**Searching crystals of space group Cmcm for a target band gap**

Among 9 crystals of space group Cmcm, we searched for one with a band gap of 0.9 eV, within 0.1 eV, calculating the band gap with LDA in GPAW 26.7.0 with local orbitals for one candidate at a time. The crystal structures had been relaxed with rev-vdW-DF2 before these calculations. The table below gives the known mean atomic mass of each candidate.

| candidate | mean atomic mass (u) |
|---|---|
| GeS | 52.3 |
| PbS | 119.6 |
| PbSe | 143.1 |
| SnSe | 98.8 |
| B3P2N | 18.1 |
| GeSe | 75.8 |
| MoO3 | 36.0 |
| SnS | 75.4 |
| CoBr2Cl | 63.5 |

For crystals of space group Cmcm, earlier results indicated that the band gap was mostly larger when the mean atomic mass was higher. The choice of candidates followed this trend. For GeS, calculated first, the band gap came out as 0.4 eV. To raise the result, we selected PbS, whose mean atomic mass of 119.6 u was higher, and obtained 0.9 eV. The result met the target of 0.9 eV within the tolerance, and this crystal was taken as the one sought.